Which of 9 films that contain aluminium has an electron affinity of 4.29 eV, within 0.09 eV? To find out, we calculate the electron affinity with SCAN in VASP, one candidate at a time. The structures themselves come from an earlier relaxation with PBEsol, not from the method used for the properties. Before starting, it helps to look at the band gap of the candidates, which earlier calculations have already provided.

\begin{tabular}{lrrr}
\hline
candidate & crystal structure & film & band gap (eV) \\
\hline
Al2SbP(11-20) & R3m & 8.2 Å & 1.1 \\
Al3GaO6(0001) & – & 9 Å, Ga at the surface & 4.5 \\
Al2In3SbP4(010) & Cm & 8.2 Å & 1.5 \\
AlIn2Cu3O6(100) & C2/m & 14.1 Å & 0.4 \\
Al2Ga3Sb4As(010) & Cm & 4.3 Å & 1.4 \\
ScAlGaN3(110) & I4mm & 8.6 Å & 1.9 \\
Al6SbAs5(10-10) & P31m & 6.1 Å & 1.0 \\
AlAs(10-10) & wurtzite & 10.4 Å & 1.8 \\
Sc4AlN5(110) & C2/m & 8.8 Å & 1.0 \\
\hline
\end{tabular}

Earlier results for films that contain aluminium show that those with a larger band gap mostly have a smaller electron affinity. We used this to guide our choice of candidates.

We start with Al2Ga3Sb4As(010). Its electron affinity is 3.80 eV. Since we are below the target, we look for a smaller band gap. For Al6SbAs5(10-10) it is 1.0 eV, and the result is 4.52 eV. If the result changes linearly with the band gap through the last two points, the target lies at about 1.1 eV. We therefore take Al2SbP(11-20), whose band gap of 1.1 eV is the closest left, and get 4.27 eV. So this is the crystal that was sought, and the search ends at this point.